This search targets an effective electron mass of 0.898 mₑ (within 0.020 mₑ) among 13 crystals of space group Amm2 that contain oxygen. I calculate candidates one by one with PBE in SIESTA. For the crystal structures, I relied on a prior relaxation performed with PBEsol. The table gives the band gap of every candidate, as obtained in earlier calculations.

| candidate | band gap (eV) |
|---|---|
| Ca2ZrSnO6 | 3.257 |
| BaZr2PbO6 | 3.393 |
| BaCaZr2O6 | 3.331 |
| ZrHf3O8 | 4.367 |
| ZnBe3O4 | 3.740 |
| Zr3SiO8 | 3.428 |
| Zr3GeO8 | 2.587 |
| TaPb2BiO6 | 1.563 |
| BaSn2PbO6 | 0.846 |
| ZrHf2GeO8 | 2.564 |
| BaHf2PbO6 | 3.682 |
| ZrHfSn2Pb4O12 | 2.300 |
| Zr3HfO8 | 4.064 |

Among crystals of space group Amm2 that contain oxygen, a larger band gap has mostly gone with a larger effective electron mass in earlier results, and I rely on this to choose among the candidates.

A first calculation for ZnBe3O4 yields 0.453 mₑ. The value lies below the target, so I select ZrHf3O8, with a larger band gap of 4.367 eV. I find 0.890 mₑ. I therefore take this crystal as the one I was looking for, since its result meets the target within the tolerance. In total I made two runs.